Mean nearest-neighbour distance of TaNbCN (P3m1) as a function of biaxial strain in the (0001) plane

The aim is to find the biaxial strain in the (0001) plane at which the mean nearest-neighbour distance of TaNbCN (P3m1) reaches 2.0384 Å, within 0.0005 Å. This is determined by calculations with PET-OMAD-S in UPET. Results may be obtained at -2.4, -1.2, 0 and +1.2 %, but not at intermediate or other settings.

The first run, at 0 %, gives 2.0412 Å. At this stage the result was too high. It is known that stretching a crystal usually moves its atoms apart. Accordingly, the search moved to -2.4 %, where the calculated value was 2.0360 Å. A linear estimate from the last two runs places the target near -1.3 %. The closest available setting is -1.2 %, which gives 2.0381 Å. This satisfies the tolerance. In total the search comprised three runs.